## Screening crystals that contain iron for a wanted Debye temperature

Out of 10 crystals that contain iron, we want the one with a Debye temperature of 349 K within 4 K. The Debye temperature comes from EAM calculations in LAMMPS, done candidate by candidate.

The following table collects the mean nearest-neighbour distance of the candidates from earlier calculations.

```
candidate          mean nearest-neighbour distance (Å)
Fe2Ni4PdPt (Amm2)                               2.5114
Fe2NiCu (P3m1)                                  2.5306
Fe3Co2Pt (P-3m1)                                2.4397
Fe2CoNi (Cm)                                    2.5097
Fe3Pd4Pt (Pmmm)                                 2.6596
FeNiPdPt (Pmm2)                                 2.6028
Fe3NiPdPt (Amm2)                                2.5571
Fe2Ni9Pt (P-3m1)                                2.4741
Fe2CoPt (Pmmm)                                  2.5080
AlFeCo2 (Heusler)                               2.5086
```

To pick candidates we lean on earlier results for crystals that contain iron: those with a larger mean nearest-neighbour distance mostly have a lower Debye temperature. First up is AlFeCo2, with a result of 448 K. The result is above the target. We move to a larger mean nearest-neighbour distance and pick FeNiPdPt (2.6028 Å), which gives 290 K. A straight line through the last two results puts the target at a mean nearest-neighbour distance of about 2.5676 Å. Of the candidates left, Fe3NiPdPt comes nearest (2.5571 Å), and it gives 295 K. Below target, so we go to Fe2CoNi, whose mean nearest-neighbour distance is smaller at 2.5097 Å. Result: 349 K. That is close enough to 349 K, and this crystal is the one we were after.